Which biaxial strain in the (001) plane gives Li4VInO6 (Cm) a minimum direct gap of 2.672 eV, within 0.005 eV? Runs with PBEsol in ABINIT settle it. You can run the calculation at -1, -0.5, 0, +0.5 and +1 %, but at no other setting.

A first calculation at 0 % yields 2.647 eV. The value falls short of the target. To find the direction, a second run is made at −1 %. It gives 2.591 eV. A straight line through the last two runs reaches the target near +0.45 %. The nearest available setting is +0.5 %, which gives 2.673 eV. The result is close enough to 2.672 eV, and the search ends here.